This protocol describes a search for the share of Cu replaced by Ni at which the lattice parameter a of CuO (P4_2/mmc) equals 2.7756 Å within 0.0050 Å. All runs use r2SCAN+rVV10 in the unnamed plane-wave code. The runs can only be carried out at the following settings: 0, 25, 50 and 100 %.

The first run, at 0 %, gives 2.8787 Å. Because the opening run was made at an extreme setting and already gave a value that is too high, the search can only move in one direction. We continue with 25 %, which yields 2.8543 Å. The last step went the right way but not far enough. We go further, to 100 %, and obtain 2.7770 Å. The target is reached within the tolerance after three runs, and the search is complete.